## Search over pressure for a target density in HfSi2 (fluorite)

Below, the pressure is varied for HfSi2 (fluorite) until its density lies within 0.20 g/cm³ of 9.93 g/cm³. The calculations were done in the unnamed plane-wave code with PBEsol. Calculations are available only at the following settings: -2, 0, 7 and 75 GPa.

The search begins with a run at 0 GPa. The result is 6.59 g/cm³. We know that pressure raises the density. With the value too low, the next run uses 75 GPa and gives 9.88 g/cm³. That is close enough to the target of 9.93 g/cm³, and the search ends after two runs.